### Exercise: a search through films with (11-20) faces for a chosen surface energy

The task is to find, among 15 films with (11-20) faces, a crystal whose surface energy is 1.858 J/m² within 0.070 J/m². We use PET-OMat-S in UPET and calculate one candidate after the other. The following table shows the mean nearest-neighbour distance for all candidates, known from earlier calculations.

```
candidate           crystal structure   film  mean nearest-neighbour distance (Å)
LiNbO2(11-20)                P6_3/mmc  5.8 Å                                1.969
Zr2AlC(11-20)                P6_3/mmc  4.9 Å                                2.326
Ba2ScAsC(11-20)                 P-6m2  6.3 Å                                2.729
Zn3CdHgS5(11-20)                  R3m  5.9 Å                                2.344
TaAlSiC(11-20)                    R3m  7.6 Å                                2.138
Ga2In3As2P3(11-20)                R3m  8.2 Å                                2.473
Li4SeS(11-20)                    R-3m  4.2 Å                                2.392
AuGe2SbTe5(11-20)                P3m1  6.5 Å                                2.751
ZnTe(11-20)                  wurtzite  6.4 Å                                2.619
FeCo(11-20)                      R-3m  7.6 Å                                2.414
WMoSb2(11-20)                   P-6m2  3.6 Å                                2.772
NiTe(11-20)                 NiAs type  6.0 Å                                2.528
MgTiIn2N4(11-20)                P-6m2  8.8 Å                                2.031
InAlSb2(11-20)                    R3m  6.7 Å                                2.732
Al3Co(11-20)                     R-3m  7.0 Å                                2.490
```

Earlier results tell us something useful here: among films with (11-20) faces, the surface energy is mostly lower when the mean nearest-neighbour distance is larger. The choice of candidates follows this trend.

Starting with NiTe(11-20), we get a surface energy of 0.484 J/m².

Too low. Next is MgTiIn2N4(11-20), whose mean nearest-neighbour distance is smaller, at 2.031 Å. Its result is 1.229 J/m².

Since we are below the target, we move to a smaller mean nearest-neighbour distance and try LiNbO2(11-20), with a mean nearest-neighbour distance of 1.969 Å. This gives 1.865 J/m².

The calculation for LiNbO2(11-20) gives 1.865 J/m², which meets the target. We needed three runs.